### A target surface energy among films with (001) faces that contain arsenic

Which of 11 films with (001) faces that contain arsenic comes to a surface energy of 0.250 J/m², within 0.040 J/m², is found by calculating the candidates one after another with MACE-MPA-0 in MACE 0.3.16. Here is the mean nearest-neighbour distance for each candidate, as found in earlier calculations.

| candidate | crystal structure | film | mean nearest-neighbour distance (Å) |
|---|---|---|---|
| BaNi2As2(001) | C2/m | 4.0 Å | 2.49 |
| FeAgAs(001) | P4/nmm | 18.3 Å | 2.47 |
| VAs(001) | Pnma | 9.4 Å | 2.44 |
| Cu2As(001) | P4/nmm | 11.9 Å | 2.56 |
| Ca3AsN(001) | Pnma | 10.0 Å | 2.48 |
| RhAs2(001) | P2_1/c | 5.6 Å | 2.43 |
| YAs(001) | rock salt | 14.6 Å | 2.88 |
| LiCoAs(001) | P4/nmm | 12.3 Å | 2.48 |
| Li2MnCoAs2(001) | P-4m2 | 18.7 Å | 2.52 |
| NaMgAs(001) | P4/nmm | 14.4 Å | 2.86 |
| FeAsS(001) | P2_1/c | 7.9 Å | 2.21 |

Among films with (001) faces that contain arsenic, a larger mean nearest-neighbour distance has mostly gone together with a lower surface energy in earlier results, and the search makes use of this. The calculation for BaNi2As2(001), the first candidate, gives 0.570 J/m². To bring the value down toward the target, we take Cu2As(001), with a larger mean nearest-neighbour distance of 2.56 Å. Its result is 0.447 J/m². The result is above the target. Turning to a crystal with a larger mean nearest-neighbour distance, we pick NaMgAs(001) (2.86 Å) and get 0.274 J/m². That result lies within the tolerance, which makes this crystal the one being sought. The search ends after three runs.